**Screening crystals of space group C2/m for a target formation energy**

Using HSE06 in the unnamed plane-wave code, we look for a crystal with a formation energy of -2.20 eV/atom, within 0.09 eV/atom, among 12 crystals of space group C2/m. The candidates are calculated one by one. We start from the mean nearest-neighbour distance of each candidate, which earlier calculations provide. The values are collected below.

```
candidate    mean nearest-neighbour distance (Å)
GdGa3O6                                     1.90
GeSn2Se4                                    2.76
Ca2Ge3O8                                    1.93
Al5Ni                                       2.69
Ba5SeS4                                     3.20
BaW2S6                                      2.41
Sc3Ga4InO12                                 1.97
Sc2Ge2O7                                    1.80
CaCu2Sn2                                    2.69
Cd2Ag3BiO6                                  2.12
BaW2Se6                                     2.54
BaW2O6                                      1.98
```

We pick candidates with one trend in mind. In earlier results for crystals of space group C2/m, a larger mean nearest-neighbour distance mostly came with a higher formation energy.

We start with GeSn2Se4. Its formation energy is -0.26 eV/atom. The result is above the target. We therefore pick a crystal with a smaller mean nearest-neighbour distance, Ca2Ge3O8 (1.93 Å), and get -2.23 eV/atom. We are within the tolerance now, so the search stops here with this crystal after two runs.